## On the biaxial strain in the (0001) plane required for a given Fermi velocity in TiSe2 (CdI2 type)

At which biaxial strain in the (0001) plane does the Fermi velocity of TiSe2 (CdI2 type) reach 3.844 ×10⁵ m/s, within 0.030 ×10⁵ m/s? This was determined by LDA calculations in SIESTA. The setting may take the values -1.6, -0.8, 0, +0.8 and +1.6 % and no others.

The value obtained at 0 %, the starting point, is 4.230 ×10⁵ m/s. A second run at -0.8 % is needed to find the direction, since the value so far is too high. It returns 4.391 ×10⁵ m/s.

Fitting a straight line to the two most recent points suggests about +1.92 %. The closest setting that can be used is +1.6 %, where the result is 3.840 ×10⁵ m/s. This result is close enough to the target, within the stated tolerance, and the search ends at this point.